The minimum direct gap of 12 crystals of space group Pm is calculated one candidate after another with mBJ in VASP 6.6.1, until one is within 0.1 eV of 2.2 eV. Structural relaxation had been carried out beforehand with r2SCAN.

The following table gives the known mean atomic mass of every candidate.

```
candidate    mean atomic mass (u)
Ge3Sn3N8                       49
SiGe5N8                        36
Al4Ga2As3P3                    47
Zn5HgSe6                       83
Cd8Te5Se3                     111
Sc4AlIn3N8                     41
Si4GeSnN8                      30
Mg3Zn2CdO6                     34
Zr3SiGe2N8                     40
GaIn3N4                        59
Mg3Zn2CdS6                     42
In4SbAsP2                      90
```

The choice was guided by earlier results for crystals of space group Pm, in which a higher mean atomic mass mostly comes with a smaller minimum direct gap.

The search begins with Cd8Te5Se3, which gives 1.4 eV.

The value is below the target, and In4SbAsP2, with a lower mean atomic mass of 90 u, is tried next. It gives 0.2 eV.

Contrary to the rule of thumb, In4SbAsP2 gives a value further from the target, so mean atomic mass is not the only factor. Since the value is too low, the next candidate should have a lower mean atomic mass. Al4Ga2As3P3 (47 u) is chosen and gives 2.1 eV.

This is the crystal being searched for, and the search ends after three runs.